**Mean nearest-neighbour distance of ZrMoN2 (P-6m2) as a function of shear strain between [1-100] and [11-20]**

The aim is to find the shear strain between [1-100] and [11-20] at which the mean nearest-neighbour distance of ZrMoN2 (P-6m2) reaches 2.195 Å, within 0.001 Å. This is determined by calculations with PET-MAD-S 1.6 in UPET. Calculations are available only at the following settings: 0, +1.5, +3 and +4.5 %.

A first calculation is carried out at +1.5 %. It gives 2.188 Å.
The result lies below the target. To establish which way the value moves, a further run is made at 0 %. It yields 2.196 Å.
This result is within the tolerance, and the search ends after two runs.
From the runs on either side, the setting that gives exactly 2.195 Å is estimated by interpolation to be about +0.19 %.